Target Debye temperature within crystals that contain gallium

The target is a Debye temperature of 436.9 K, within 10.0 K. The candidates are 14 crystals that contain gallium. One candidate at a time is calculated with PET-OMat-S in UPET 0.3.1.

For each candidate, the mean atomic mass is known in advance:

| candidate | mean atomic mass (u) |
|---|---|
| Cs2RbGa9 (I-4m2) | 82 |
| Ga4B3Sb7 (R3m) | 83 |
| AlGa4P3N2 (R3m) | 43 |
| AlGa2In3N6 (Cm) | 50 |
| SrZnGaPt (R3m) | 104 |
| Ga2Cu3Ag (P3m1) | 73 |
| AlGa3In2N6 (Pm) | 46 |
| Sc3GaC (Pm-3m) | 43 |
| Ga6PN5 (P31m) | 43 |
| GaIn2As2P (P3m1) | 80 |
| ScGa2In3N6 (Cm) | 51 |
| AlGaInAs3 (Pmm2) | 73 |
| Al5GaAs3P3 (Pmm2) | 44 |
| Al2Ga4As3P3 (Pm) | 54 |

Among crystals that contain gallium, a higher mean atomic mass mostly goes with a lower Debye temperature. This rule comes from earlier results. It is used to pick the next candidate.

The first candidate is AlGa3In2N6. Its Debye temperature comes out as 534.0 K. This is above the target. The next candidate should have a higher mean atomic mass. The choice is ScGa2In3N6 (51 u), which gives 443.8 K. This crystal meets the target of 436.9 K. The search ends here.